## A wanted lattice parameter a for ScRu (CsCl type) by adjusting the pressure

At which pressure does the lattice parameter a of ScRu (CsCl type) reach 3.184 Å, within 0.005 Å? Runs with PBE in Quantum ESPRESSO answer this. The choice is limited to 0, 4, 8, 12 and 16 GPa, since calculations are possible at these settings and at no others.

A first run at 0 GPa yields 3.209 Å. It is known that pressure usually shortens the lattice parameters. Because the current value is too high, the next run used 8 GPa and obtained 3.155 Å.

A linear estimate puts the target at roughly 3.7 GPa, so the next run is at 4 GPa, the closest setting. It gives 3.181 Å. Since the result is within the tolerance, the search ends.

For reference, the runs described so far are listed below in the order of their execution.

| pressure (GPa) | a (Å) |
|---|---|
| 0 | 3.209 |
| 8 | 3.155 |
| 4 | 3.181 |